At which biaxial strain in the (001) plane does the volume per atom of BaTiO3 (C222_1) come to 13.53 Å³, within 0.03 Å³? Calculations with PBEsol in VASP answer this. Only the settings 0, +0.8, +1.6 and +2.4 % are available for this search.

A first run at 0 % returns 13.03 Å³. The current value is too low. It is known that stretching a crystal usually gives it more volume. This points the search to +0.8 %, and the run there gives 13.19 Å³.

A straight line through the two latest results meets the target near +2.50 %. The closest available setting is +2.4 %, which gives 13.53 Å³. The value falls within the tolerance of the target, which ends the search.